## Effective electron mass across crystals that contain magnesium and choice of a crystal with the wanted value

Calculations with PBE (GPAW) were run on one candidate after the other to find which of 13 crystals that contain magnesium has an effective electron mass of 0.52 mₑ, with a tolerance of 0.01 mₑ.

From earlier calculations, the minimum direct gap is already known for every candidate. These values are collected below.

| candidate | structure | minimum direct gap (eV) |
|---|---|---|
| Ba4MgZnAs4 | I222 | 0.7 |
| MgZn2Ge3O6 | P3m1 | 0.5 |
| Mg4SiGeO8 | C2/m | 3.3 |
| MgZnBr4 | Cmmm | 2.2 |
| CaMgNF | I-4m2 | 1.0 |
| CaMgZnO3 | P3m1 | 1.8 |
| SrMgF4 | P4/mmm | 5.8 |
| BaCaMgTeO6 | F-43m | 2.2 |
| MgZrTa2O8 | Cm | 3.3 |
| MgZn3F8 | Immm | 4.2 |
| MgHfO3 | C2/m | 4.0 |
| Mg2Hg2Te3Se | Cm | 0.3 |
| Mg2HfTiO6 | P4/mmm | 1.1 |

Since, for crystals that contain magnesium, a larger minimum direct gap has mostly been found together with a larger effective electron mass, this trend served as a guide for the choice.

1. For MgZn3F8, the first candidate, the result is 0.47 mₑ.
2. Since the value is below the target, the next choice is SrMgF4, whose minimum direct gap is larger at 5.8 eV. The result is 0.52 mₑ.

Hence this crystal is the one being looked for, and no further candidates need to be examined.